The aim was to identify which of 10 crystals with the Heusler structure had a Fermi velocity of 1.51 ×10⁵ m/s within 0.30 ×10⁵ m/s. Candidates were calculated one after the other with PBEsol in Quantum ESPRESSO 7.5. Earlier calculations had provided the volume per atom for every candidate, as summarised in the following table.

| candidate | volume per atom (Å³) |
|---|---|
| Mn2MoSi | 11.689 |
| LiNi2Sn | 12.946 |
| ZrCo2Sn | 14.904 |
| CrRu2Si | 12.544 |
| LiAl2Pt | 13.727 |
| MnFe2Si | 10.515 |
| MgAlRh2 | 13.686 |
| ScGaPd2 | 15.562 |
| MgScAu2 | 17.967 |
| TiInNi2 | 13.697 |

For crystals with the Heusler structure, earlier results indicated that the Fermi velocity was mostly higher when the volume per atom was larger. The choice of candidates followed this trend. The search started with MgScAu2 and obtained 7.38 ×10⁵ m/s. The value lay above the target, and the search moved to a smaller volume per atom. The candidate LiAl2Pt, with a volume per atom of 13.727 Å³, gave 10.04 ×10⁵ m/s. Against the expected tendency, LiAl2Pt gave a value further from the target. The volume per atom was therefore not the only factor, and the search went on. Since the value exceeded the target, the next candidate was chosen with a smaller volume per atom. The calculation for MnFe2Si (10.515 Å³) yielded 1.34 ×10⁵ m/s. The search among crystals ended here, as this candidate matched the target within the tolerance.